To find the biaxial strain in its plane at which WTeSe (single layer) has a minimum direct gap of 1.33 eV (within 0.02 eV), I ran a series of PBEsol calculations with FLEUR. The crystal structures were relaxed beforehand with r2SCAN. We can run the calculation at 0, +1.2, +2.4 and +4.8 % and at no other setting.

A first calculation at +1.2 % comes out at 1.19 eV. That is too low, and since a single run does not show which way to go, a second run was made at +2.4 %, giving 1.07 eV. A linear estimate from the last two results points to roughly −0.2 %. Running at 0 %, the nearest setting to that, gives 1.32 eV. That falls within the tolerance, so no further runs are needed.